**Target volume per atom for Si3Ge4Sn (Amm2): search over the strain along [010] under uniaxial stress**

Calculations with MACE-MPA-0 in MACE are used to find at which strain along [010] under uniaxial stress the volume per atom of Si3Ge4Sn (Amm2) comes to 23.591 Å³, within 0.020 Å³. Calculations can be done at -1.2, 0, +1.2 and +2.4 % only.

The search begins at 0 %, which gives 23.349 Å³.

So far the value is too low. We know that stretching a crystal usually gives it more volume. The search therefore moves to +2.4 % and obtains 23.597 Å³.

That is close enough to 23.591 Å³. No further runs are needed.